## Tuning the lattice parameter c of InSb3Se2O4 (Amm2): a search over pressure

The lattice parameter c of InSb3Se2O4 (Amm2) is calculated at several values of pressure with PET-OMat-S in UPET, until it reaches 11.8187 Å to within 0.0500 Å. Runs can be carried out at 0, 4, 8 and 16 GPa, and nowhere in between.

At 0 GPa, the first calculation gives 12.2498 Å. At this stage the result is too high. It is known that pressure usually shortens the lattice parameters, so the search moved to 8 GPa, which gave 11.5859 Å.

A straight line through the last two runs reaches the target at about 5.2 GPa. The nearest available setting is 4 GPa, which gives 11.8378 Å. This meets the target within the tolerance, so the search is complete after three runs.